The task is to pick, from 12 crystals that contain aluminium, the one whose bulk modulus is 82.1 GPa within 4.0 GPa. We work through the candidates one by one, using MACE-MPA-0 in MACE.

The table below lists the volume per atom of each candidate, taken from earlier calculations.

| candidate | volume per atom (Å³) |
|---|---|
| ZrAl2PbO6 (P4/mmm) | 10.55 |
| Al3Ni2Cu (Cmmm) | 12.28 |
| AlBSbAs (Pm) | 20.93 |
| Al2GaIn9As12 (Cm) | 28.11 |
| AlGaIn2P4 (P-42m) | 23.64 |
| Al8Cu3Ru (C2) | 15.14 |
| Al2CoCu (Cmme) | 12.37 |
| Ti3Al2Co2 (C2/m) | 14.28 |
| AlPd8 (I4/mmm) | 15.20 |
| Al2In2Sb3As (Amm2) | 31.14 |
| Ba2NbAlO6 (Fm-3m) | 13.05 |
| Al4As3P (Pc) | 22.66 |

When we look at earlier results for crystals that contain aluminium, a larger volume per atom tends to go with a lower bulk modulus. That gives us a sensible way to choose.

We start with Ti3Al2Co2. The calculation gives 145.9 GPa. To bring the value down toward the target, we try Al4As3P, with a larger volume per atom of 22.66 Å³. The result is 87.8 GPa. A linear estimate from the last two results suggests a volume per atom of about 23.48 Å³. Among the crystals still left, AlGaIn2P4 is nearest, at 23.64 Å³. Its result is 80.9 GPa. We are now close enough to the target of 82.1 GPa, and this crystal is the one we wanted.